The aim of this search is to find the pressure at which the density of LaGa2Ni (Cmmm) reaches 7.8 g/cm³, within 0.1 g/cm³. The question is answered with PET-OMAD-S calculations in UPET. For this question, the available settings are 0, 3, 6 and 12 GPa. Runs at any setting in between cannot be made.

At 0 GPa, the first run gives a value of 7.3 g/cm³. Pressure raises the density, as is known from physics. With the current value too low, this fixes the side on which the next setting lies, and 3 GPa was therefore run. Its result was 7.6 g/cm³.

A straight line through the last two results reaches the target at about 5.0 GPa. The nearest available setting is 6 GPa, which gives 7.8 g/cm³. This is within the tolerance, and the search ends here after three runs.